This section concerns the biaxial strain in the (0001) plane needed for the maximum zone-centre phonon frequency without LO shift of Hf2Se3S (P3m1) to reach 310.6 cm⁻¹, within a tolerance of 1.0 cm⁻¹. I ran PBE+D3(BJ) calculations in GPAW at successive settings. Calculations can be carried out only at the following settings: -2, -1, 0, +1 and +2 %.

I started the search at 0 %, which gave 304.1 cm⁻¹. With the result below the target and no direction yet known, I tried +1 % next, which gave 297.5 cm⁻¹. The last two runs, joined by a straight line, point to about -1.0 %. At -1 %, the closest available setting, I obtained 310.7 cm⁻¹. With this value inside the tolerance, I stopped the search after three runs in total.

The runs discussed so far are summarised below, in the order in which I made them.

```
strain (%)  max. phonon at Γ, no LO shift (cm⁻¹)
0                                          304.1
1                                          297.5
-1                                         310.7
```